Cs2AgSbBr6 (Fm-3m): finding the biaxial strain in the (001) plane that gives the wanted density

Here we look for a biaxial strain in the (001) plane that brings the density of Cs2AgSbBr6 (Fm-3m) to 4.875 g/cm³. The tolerance is 0.009 g/cm³. The runs use PBEsol in GPAW 26.7.0. Keep the available settings in mind. They are -3, -2, -1 and 0 %, and nothing in between.

The first run, at 0 %, gives 4.751 g/cm³. The last value was too low. Since stretching a crystal usually lowers its density, the right move is toward −1 %. The result there is 4.811 g/cm³. Draw a straight line through the last two results. It hits the target near −2.1 %. We run at −2 %, the closest setting we have, and get 4.870 g/cm³. That falls within the tolerance. We are done after three runs.